# Ge (P6_3/mmc): finding the biaxial strain in the (11-20) plane for a given mean nearest-neighbour distance

We seek the biaxial strain in the (11-20) plane at which Ge (P6_3/mmc) has a mean nearest-neighbour distance of 2.476 Å (tolerance 0.002 Å). The mean nearest-neighbour distance is calculated with LDA, using SIESTA 5.4.2. The available settings are 0, +1.5, +3 and +4.5 %. Runs cannot be performed anywhere else.

A first calculation at 0 % yields 2.451 Å. So far the result is too low, and stretching a crystal usually moves its atoms apart. This points to +3 %, where we obtain 2.475 Å. This is within the tolerance of the target, so the search ends here.